The question here is which of 9 films that contain indium has an ionisation energy of 5.5 eV, within 0.1 eV. The ionisation energy is calculated with PBE0 in the unnamed code, one candidate at a time. The relaxation of the structures was done separately, with PBE, before these calculations. For reference, these are the band gaps of the candidates, known from earlier calculations:

| candidate | crystal structure | film | band gap (eV) |
|---|---|---|---|
| In2CS(11-20) | R3m | 5.8 Å | 1.660 |
| MgAlInO4(11-20) | R3m | 5.0 Å | 3.821 |
| Y2ScInN4(100) | I4/mmm | 11.9 Å | 1.921 |
| Ga2InAs2P(11-20) | P3m1 | 8.2 Å | 2.489 |
| YScInN3(100) | Imm2 | 10.0 Å | 1.453 |
| InAs(110) | zinc blende | 15.3 Å | 1.560 |
| Ga3InSb4(11-20) | R3m | 11.2 Å | 1.613 |
| ScAl2InO6(010) | P2_1/c | 5.1 Å | 4.508 |
| In4P3N(11-20) | R3m | 10.2 Å | 1.759 |

For films that contain indium, earlier results suggest that the band gap and the ionisation energy mostly rise together: a larger band gap tends to mean a higher ionisation energy. I chose the candidates with this in mind. The first candidate was In4P3N(11-20), with an ionisation energy of 5.9 eV. The value is too high, so the next choice was YScInN3(100), whose band gap is smaller at 1.453 eV. It came out at 4.6 eV. A linear estimate from the last two results points to a band gap of about 1.665 eV. I took In2CS(11-20), the nearest of those left with 1.660 eV, and got 5.5 eV. Since that is close enough to 5.5 eV, this crystal is the one the search was meant to find, and the search ends after three runs.